The question addressed here was at which biaxial strain in the (111) plane the volume per atom of LaTe (rock salt) would equal 32.6 Å³ to within 0.1 Å³. It was answered with PBEsol calculations in VASP 6.6.1. The grid of settings comprised -4.5, -3, -1.5 and 0 % only.

The first run, at −3 %, gave 32.1 Å³. The value obtained so far was too low. Since stretching a crystal usually gives it more volume, the next run used 0 %, which gave 32.6 Å³. The result met the target of 32.6 Å³ within the tolerance, so no further runs were made.